### Which biaxial strain in its plane puts the film height of Bi2Te2Se (single layer) where we want it

We want the biaxial strain in its plane at which Bi2Te2Se (single layer) has a film height of 7.125 Å, give or take 0.010 Å. The runs below use PET-MAD-S 1.6 in UPET. The settings available are -0.8, 0, +0.8 and +1.6 %. No other values can be run.

Starting at 0 %, the run gives 7.250 Å. Too high, but a single run doesn't show the trend. A second run at +0.8 % gives 7.185 Å. Drawing a straight line through the last two points puts the target near +1.54 %. The closest setting I can use is +1.6 %, and it gives 7.118 Å. That is within the tolerance, so the search stops here.

All of the runs discussed so far, in the sequence they were performed:

| strain (%) | height (Å) |
|---|---|
| 0 | 7.250 |
| 0.8 | 7.185 |
| 1.6 | 7.118 |